The aim is to identify, from 12 crystals that contain titanium, a crystal whose formation energy equals −2.83 eV/atom with a tolerance of 0.10 eV/atom. Candidates are calculated one after another with PBE in SIESTA.

Previously computed values of the mean nearest-neighbour distance are collected for all candidates in the following table.

| candidate | structure | mean nearest-neighbour distance (Å) |
|---|---|---|
| HfTiW2O8 | Pmmm | 2.001 |
| TiRu2W | P4/mmm | 2.656 |
| TiTaNbC3 | Imm2 | 2.203 |
| TiTaCo2Rh2Ru2 | Pmmm | 2.661 |
| TiTaVC | R3m | 2.320 |
| Sr2ZrTiO6 | P4/mmm | 2.165 |
| ZrTi5N6 | C2/m | 2.115 |
| Ti4NbN5 | R-3m | 2.136 |
| TiPtN2 | R-3m | 2.160 |
| TiAl2 | Cmmm | 2.736 |
| TiTaO4 | Cmc2_1 | 1.935 |
| TiBiO3 | R-3c | 2.117 |

In the case of crystals that contain titanium, earlier work shows that a larger mean nearest-neighbour distance is largely associated with a higher formation energy, and the search is steered accordingly.

The search starts with TiRu2W, yielding −0.28 eV/atom.

The result is above the target, so HfTiW2O8, with a smaller mean nearest-neighbour distance of 2.001 Å, is calculated next and gives −2.57 eV/atom.

Since the result lies above the target, the next candidate should have a smaller mean nearest-neighbour distance. The choice is TiTaO4 (1.935 Å), giving −2.86 eV/atom.

This crystal thus satisfies the target, and the search ends after three runs in total.